Finding the strain along [010] under uniaxial stress at which Ta2PtWSi4 (Pm) reaches a target uniaxial stress

The question is which strain along [010] under uniaxial stress gives Ta2PtWSi4 (Pm) a uniaxial stress of −1.02 GPa, with a tolerance of 0.10 GPa. PBE calculations in VASP settle it. Only the settings -1.5, -0.75, +0.75 and +1.5 % are available for calculation, and no values in between can be run.

The search begins at +1.5 %, with a result of 0.86 GPa. It is known that more stretching needs more tensile stress. Because the current value is too high, the next run used +0.75 % and obtained 0.47 GPa. The last two runs, joined by a straight line, point to about −2.12 %. At −1.5 %, the nearest available setting, the result is −1.04 GPa. Since the result is within the tolerance, the search ends.